# Search over pressure for a target Fermi velocity of TiNbCu2 (Pmm2)

The aim is a Fermi velocity of 3.829 ×10⁵ m/s for TiNbCu2 (Pmm2), within 0.010 ×10⁵ m/s, and the pressure needed for it is determined by calculation (PBE, VASP 6.6.1). The runs are limited to 0, 2, 4 and 8 GPa, and no other settings can be calculated.

A first run was made at 0 GPa, giving 3.759 ×10⁵ m/s. The first run used an extreme setting and gave too low a value. The search can therefore proceed in one direction only, and 2 GPa is selected next. The result is 3.807 ×10⁵ m/s. The next run was made further along, at 4 GPa, because the last step had not gone far enough. It gave 3.856 ×10⁵ m/s. With 2 GPa, the closest result of 3.807 ×10⁵ m/s is obtained, but it is not within the tolerance. The target of 3.829 ×10⁵ m/s is enclosed by the results for the neighbouring settings 2 GPa and 4 GPa. If a straight line is drawn between these two results, the target is reached at about 2.9 GPa.